For Mg (hcp), the pressure is varied until the density equals 1.897 g/cm³ within 0.010 g/cm³. Each run uses MEAM in LAMMPS 22 Jul 2025. The settings at which a run can be performed are 0, 2, 4, 6 and 8 GPa, and no intermediate values are available.

At 0 GPa, the first calculation yields 1.742 g/cm³. 2 GPa is chosen next because the value so far is too low and pressure raises the density. It gives 1.828 g/cm³. A straight line through the two latest results gives about 3.6 GPa. The nearest setting that can be used is 4 GPa. It gives 1.902 g/cm³. With this result inside the tolerance of the target, the search is complete.